The question is at which strain along [100] under uniaxial stress the band gap of La2MnSnO6 (C2/m) reaches 0.521 eV, within 0.010 eV. Calculations with PBEsol in VASP are used to answer it. Calculations are available only at -2, -1, 0, +1 and +2 %.

The initial run is made at 0 % and gives 0.553 eV. The result lies above the target. A single run gives no direction, so the next run is at +2 %. This yields 0.443 eV. Drawing a straight line through the two latest points places the target near +0.6 %. The run is made at +1 %, the nearest available setting, and gives 0.497 eV. The neighbouring settings 0 % and +1 % bracket the target of 0.521 eV. Neither result lies within the tolerance. The closer of the two is +1 %, with 0.497 eV. A straight line between the two results reaches the target at about +0.6 %.